**Target density in crystals of space group P-3m1: candidate search**

Target: a density of 6.470 g/cm³, within 0.200 g/cm³, among 14 crystals of space group P-3m1. Candidates are calculated one at a time with PBEsol in VASP.

The mean atomic mass of each candidate is already known:

```
candidate,mean atomic mass (u)
Sn3SeS2,83.2
Al2BN3,17.8
SrSi2Sn2,76.2
MgZn2Te3,89.6
LiMg3Au2,79.0
MgPb2Se3,112.6
Ag3Pd2,107.3
Mg2NbO3,31.6
Ta2CrC3,75.0
LuAlO3,50.0
CaSi2Ge2,48.3
Cs2ScCuCl6,58.7
Sn4BS2N,70.5
ZrTi2O6,31.4
```

For crystals of space group P-3m1, earlier results indicate that mean atomic masses and densities mostly rise together. Candidates are chosen accordingly. CaSi2Ge2 is calculated first: 3.868 g/cm³. The value is too low. LiMg3Au2, with a higher mean atomic mass of 79.0 u, comes next and gives 7.583 g/cm³. By a linear estimate from the last two results, the target lies at about 69.8 u in mean atomic mass. Next is Sn4BS2N (70.5 u): 6.441 g/cm³. This crystal matches the target of 6.470 g/cm³. The search ends after three runs.